## Finding the strain along [0001] under uniaxial stress that gives Si3Ge (P3m1) a chosen mean nearest-neighbour distance

For Si3Ge (P3m1), the question is which strain along [0001] under uniaxial stress gives a mean nearest-neighbour distance of 2.3556 Å, with a tolerance of 0.0007 Å. The runs use Tersoff in LAMMPS 22 Jul 2025. Calculations are available only at -1.5, -1, -0.5 and 0 %.

The calculation at 0 %, the first in the series, gives 2.3640 Å.

The value found up to this point is too high. Stretching a crystal usually moves its atoms apart, so the search moves to -0.5 %, where the result is 2.3607 Å.

A linear estimate from the two latest runs gives about -1.27 %. Running at -1.5 %, the closest available setting, yields 2.3541 Å.

With the target between the results at -1.5 % and -0.5 %, -1 % is chosen next, between the two. It yields 2.3575 Å.

The search ends without a match. Between -1.5 % and -1 %, two adjacent settings, the result crosses the target of 2.3556 Å, although neither comes within the tolerance. Of the two, -1.5 % comes closest with 2.3541 Å. Interpolating linearly gives a setting of about -1.28 %.